### Minimum direct gap of Rb2S (antifluorite) as a function of pressure

The question is which pressure brings the minimum direct gap of Rb2S (antifluorite) to 4.29 eV, with a tolerance of 0.02 eV. It is answered with G0W0@PBE calculations in ABINIT 10.8.3. The calculations use geometries relaxed earlier with PBEsol. No runs can be made at settings other than 0, 1, 2 and 3 GPa.

A first run at 0 GPa yields 4.09 eV. Starting from an extreme setting gave a value that is too low. That leaves settings on one side only, and the next run, with 2 GPa, gives 4.44 eV. A linear estimate based on the last two runs gives roughly 1.1 GPa. The next run uses 1 GPa, nearest to that, and yields 4.28 eV. The result lies close enough to the target of 4.29 eV, so no further run is needed.

Runs described in this section are collected below in the order they were carried out.

| pressure (GPa) | minimum direct gap (eV) |
|---|---|
| 0 | 4.09 |
| 2 | 4.44 |
| 1 | 4.28 |